### Dependence of the density of MoS2 (R3m) on biaxial strain in the (0001) plane

The biaxial strain in the (0001) plane is varied until the calculated density of MoS2 (R3m) comes within 0.01 g/cm³ of 5.22 g/cm³. All runs use PBE+D3(BJ) in VASP. Calculations can be carried out only at the following settings: -1.5, -0.75, 0, +0.75 and +1.5 %.

Starting at 0 %, the calculation gives 5.16 g/cm³. At this stage the result was too low. It is known that stretching a crystal usually lowers its density. Accordingly, the search moved to −1.5 %, where the calculated value was 5.28 g/cm³. A straight line through the last two runs reaches the target at about −0.75 %. The nearest available setting, −0.75 %, gives 5.22 g/cm³. This result lies within the tolerance, and the search ended.

All calculations described above are summarized below in chronological order.

```
strain (%)  density (g/cm³)
0                      5.16
−1.5                   5.28
−0.75                  5.22
```